We search for the share of Si replaced by Sn at which the band gap of Si3GeO8 (P3) reaches 6.53 eV within 0.10 eV, computing each run with HSE06@PBE in GPAW 26.7.0. We first relax all structures with PBE and then run the calculations on them. Runs are possible only at 0, 33.3, 66.7 and 100 %, and the search therefore stays within this set.

Starting at 33.3 %, we find 4.58 eV.

Too low. A single run gives no direction, so we add a run at 66.7 %, which yields 4.31 eV.

We turn back and try 0 % instead. The result is 6.49 eV.

With this result inside the tolerance around the target of 6.53 eV, the search concludes after three runs.